Target: density of 5.07 g/cm³, tolerance 0.10 g/cm³, among 10 crystals of four elements. Density is computed per candidate, using PBE in VASP.

Mean atomic mass, already available, per candidate:

```
candidate    structure  mean atomic mass (u)
La2SiPbO6         I4/m                 60.91
Zn6B2C3O3         Pmm2                 35.57
Na2CoSiO4         C2/m                 24.62
BaCu2GeO4        P-3m1                 50.13
Ti2Cu3RuW2        I4mm                 94.39
K2TaNbS6        P4/mmm                 54.44
V2NiSnO8          C2/m                 33.94
Ga3In3Sb5As         Cm                103.11
Sr2LuVO6        P4/mmm                 49.71
Al3InAs2P2          Pm                 50.94
```

Guide for the selection: in earlier results for crystals of four elements, mean atomic masses and densities mostly rise together.

Starting point La2SiPbO6, result 7.31 g/cm³. Result too high. Next candidate V2NiSnO8, mean atomic mass 33.94 u, lower than before. Result 4.39 g/cm³. The last two points, joined by a straight line, reach the target at mean atomic mass ≈ 40.22 u. Next Zn6B2C3O3 (35.57 u): 4.95 g/cm³. This lies below the target. A crystal with a higher mean atomic mass is tried next: Sr2LuVO6, at 49.71 u. The result is 6.09 g/cm³. Search closed without a match. From the results so far and the selection rule, the wanted crystal should have a mean atomic mass between 35.57 u and 49.71 u, but none of the untried candidates falls in that range. Closest result: 4.95 g/cm³ for Zn6B2C3O3.